We have 12 crystals of three elements. We want one whose refractive index is 3.00, give or take 0.04. Candidates are calculated one by one with PBEsol in VASP 6.6.1. From earlier calculations we have the band gap of all candidates. The table lists them.

| candidate | structure | band gap (eV) |
|---|---|---|
| CsK3Cl4 | Pm-3m | 4.561 |
| ZrSi5N8 | R-3m | 1.486 |
| RbLiO | Pnma | 2.447 |
| K2TeO3 | P-3 | 3.453 |
| K4SeS | R-3m | 2.155 |
| Al5As3P2 | I-4m2 | 1.295 |
| Na5BrCl4 | R-3m | 4.135 |
| NaClO3 | P2_13 | 5.623 |
| Ge2N2O | Imm2 | 2.666 |
| Ca3AsF3 | Pm-3m | 2.186 |
| MgCdS2 | R-3m | 1.334 |
| K2TiCl6 | Fm-3m | 2.039 |

Earlier work on crystals of three elements helps here. In those crystals, the refractive index mostly falls as the band gap rises. So we pick candidates accordingly.

Our first choice is RbLiO. The calculation gives 1.80. Too low. The next candidate should have a smaller band gap. We take Al5As3P2 (1.295 eV), which gives 3.01. This crystal meets the target of 3.00. The search is complete.